Among 11 crystals that contain tin, one with a Debye temperature of 303.69 K (tolerance 10.00 K) is sought. Candidates are calculated one after the other with PET-OMat-S in UPET.

The following table lists the volume per atom of each candidate, taken from earlier calculations.

| candidate | volume per atom (Å³) |
|---|---|
| AuPd3Sn4 (C2/m) | 21.38 |
| SnO2 (Pbcn) | 12.37 |
| GeSnO4 (F-43m) | 25.10 |
| Mg2ZrSnS6 (R3) | 21.59 |
| YRu3Sn2 (P6/mmm) | 19.66 |
| Al2SnPbO6 (Fm-3m) | 10.86 |
| GeSn5C4 (Imm2) | 18.53 |
| NiPd2Sn (P4/mmm) | 15.37 |
| Si5SnN8 (Pm) | 11.54 |
| Ni3Ag3Sn2 (Pmm2) | 16.01 |
| Sn3PbSe2S2 (P4/mmm) | 27.02 |

In earlier results for crystals that contain tin, crystals with a larger volume per atom were mostly found to have a lower Debye temperature. This is taken into account when selecting the next candidate.

The first candidate is Al2SnPbO6, and its Debye temperature comes out as 488.27 K. To bring the value down, we go to a larger volume per atom. The candidate Ni3Ag3Sn2, at 16.01 Å³, gives 215.56 K. A straight line through the last two results places the target at a volume per atom of about 14.35 Å³. The closest remaining candidate is NiPd2Sn (15.37 Å³), which gives 315.12 K. Taken together, the results and the search rule indicate that the wanted crystal should have a volume per atom in the range from 15.37 Å³ to 16.01 Å³. None of the untried candidates has a volume per atom in this range, so the search stops here. Of all crystals computed, NiPd2Sn came closest, with 315.12 K.